Screening crystals of space group P-43m that contain phosphorus for a target elastic constant C44

In this exercise, we search 10 crystals of space group P-43m that contain phosphorus for one with an elastic constant C44 of 36 GPa, to within 1 GPa. Each candidate is calculated separately with PBEsol in VASP 6.6.1. For each candidate, the formation energy is known from earlier calculations, as shown in the table.

| candidate | formation energy (eV/atom) |
|---|---|
| Al4Sb3P | -0.1808 |
| In4SbP3 | -0.1289 |
| Al4AsP3 | -0.5347 |
| In4As3P | -0.1937 |
| In4BiP3 | -0.0716 |
| Al4As3P | -0.4653 |
| In4AsP3 | -0.1974 |
| Ga4As3P | -0.3327 |
| Al4PN3 | -0.9969 |
| Ga3InP4 | -0.3344 |

To choose the next candidate, we use a trend seen in earlier results for crystals of space group P-43m that contain phosphorus: those with a higher formation energy mostly have a lower elastic constant C44. Starting with Al4AsP3, we get an elastic constant C44 of 57 GPa. The value is too high, so we choose Ga4As3P, which has a higher formation energy of -0.3327 eV/atom. The calculation gives 58 GPa. The result for Ga4As3P is further off, although the rule of thumb said otherwise. This shows that the formation energy does not tell the whole story. We go on. Since we are above the target, we move to a higher formation energy and try In4BiP3, with a formation energy of -0.0716 eV/atom. This gives 33 GPa. From a linear estimate based on the last two runs, the target should lie at a formation energy near -0.1029 eV/atom. The closest candidate left is In4SbP3, with -0.1289 eV/atom. Its result is 36 GPa. That meets the target of 36 GPa within the tolerance, so this is the crystal we wanted.